Question: which of 10 crystals of space group I-4 that contain oxygen reaches a minimum optical phonon frequency of 63.1 cm⁻¹, to within 3.0 cm⁻¹? Candidates are run one after another with PBE in VASP 6.6.1. From earlier calculations, the candidates have the following values of volume per atom:

| candidate | volume per atom (Å³) |
|---|---|
| Hf2SiGeO8 | 10.27 |
| CsLiTeO4 | 21.35 |
| AlNO4 | 11.35 |
| LiGeBO4 | 10.34 |
| SnCO4 | 13.14 |
| ZrHfSi2O8 | 9.97 |
| AlAsO4 | 17.05 |
| AlPO4 | 16.13 |
| LiMnAsO4 | 14.08 |
| LiPbBO4 | 12.16 |

Among crystals of space group I-4 that contain oxygen, a larger volume per atom has mostly gone with a lower minimum optical phonon frequency in earlier results, and the search uses that as a guide.

The search begins with AlPO4, at 110.2 cm⁻¹. That is too high, so next comes a crystal with a larger volume per atom: CsLiTeO4, at 21.35 Å³. It gives 61.5 cm⁻¹. This is the crystal the search was after, found after two runs.